To find the pressure that brings the volume per atom of SmO (rock salt) to 14.7 Å³, within a tolerance of 0.1 Å³, a sequence of SevenNet-l3i5 calculations was run with SevenNet. Because runs can be performed only at 0, 3, 6 and 12 GPa, the discussion that follows is confined to these settings.

At 0 GPa, the initial calculation yields 15.3 Å³. The result so far was too high, and since pressure lowers the volume per atom, the next run used 6 GPa, which gave 14.7 Å³. As this result falls within the tolerance around the target of 14.7 Å³, the search stopped at this point.